**Worked exercise: finding the share of P replaced by Sb that gives ZnGeP2 (I-42d) a chosen lattice parameter a**

The lattice parameter a of ZnGeP2 (I-42d) depends on the share of P replaced by Sb. We look for the share of P replaced by Sb at which it equals 5.4932 Å, within 0.0300 Å. All runs use PBEsol in the unnamed plane-wave code. The allowed settings are 0, 25, 50, 75 and 100 %, and no others.

Step 1: run at 0 %. The value is 5.4243 Å. A first result below the target at the outermost setting leaves only one direction open. The search therefore turns to 25 % and finds 5.5898 Å. We cannot hit 5.4932 Å with any available setting. The two neighbours 0 % and 25 % bracket it, but both fall outside the tolerance. The closer one is 0 %, which gives 5.4243 Å. By linear interpolation, the target corresponds to about 10 %.